The question here is at which pressure the density of CdPbS2 (I4/mcm) reaches 7.63 g/cm³, within 0.03 g/cm³, and we answer it with r2SCAN calculations in GPAW. What we have to work with is a fixed set of settings, namely 0, 1.5, 3, 4.5 and 6 GPa.

Our opening run at 0 GPa yields 7.03 g/cm³. What we have so far is too low. Physics helps here: pressure raises the density. Following that, the next setting is 1.5 GPa, and it gives 7.20 g/cm³. Right direction, not enough distance, so we push on to 3 GPa, which gives 7.36 g/cm³. From the last two runs, a straight line suggests about 5.5 GPa. So 6 GPa is next, being the nearest we have, and it comes out at 7.64 g/cm³. That is close enough, and with four runs made the search is finished.